At which biaxial strain in the (110) plane does the strain normal to the plane of Te (Pm-3m) reach 1.32 %, within 0.20 %? I answer this with MACE-MPA-0 calculations in MACE. The workflow only runs at a fixed set of settings, so I can choose among -1.5, -0.75, +0.75 and +1.5 % and no other values.

At −1.5 %, the first calculation yields 1.96 %.
So far the result has been too high. A crystal that is stretched in a plane usually gets thinner across it, which is why I chose −0.75 % for the next run. The result was 0.97 %.
Between the neighbouring settings −1.5 % and −0.75 % the result passes 1.32 %, but it lands within the tolerance at neither. The nearest result is 0.97 %, at −0.75 %. A straight-line estimate places the target at about −1.02 %.